Sought is a crystal among 11 crystals of space group R3 that contain tungsten whose lattice parameter a lies within 0.060 Å of 7.086 Å. Calculations use PBEsol in GPAW, one candidate after another. Known in advance is the mean atomic mass of every candidate:

```
candidate,mean atomic mass (u)
Li2WGeS6,46.27
Ag2WGeSe6,94.60
TiW,115.85
NiCu2WO6,46.56
Co3WSi3Ge,64.69
Li2WSnTe6,108.20
Ru3WGe4,97.20
Li2WGeSe6,74.42
Cd2WGeO6,57.73
Li2WSnS6,50.88
Na2WGeSe6,77.63
```

For crystals of space group R3 that contain tungsten, earlier results suggest that a higher mean atomic mass mostly comes with a larger lattice parameter a. The candidates are picked with this in mind.

Starting with Na2WGeSe6, the result is 6.688 Å.

To bring the value up, Ag2WGeSe6 is taken next, since its mean atomic mass is higher (94.60 u). The result is 6.533 Å.

The result for Ag2WGeSe6 moved away from the target, against the rule of thumb, so mean atomic mass is not all that counts. The search continues. Since the value is too low, the search moves to a higher mean atomic mass. The choice is TiW (115.85 u), which gives 7.119 Å.

Since this result meets the target within the tolerance, this crystal is the answer.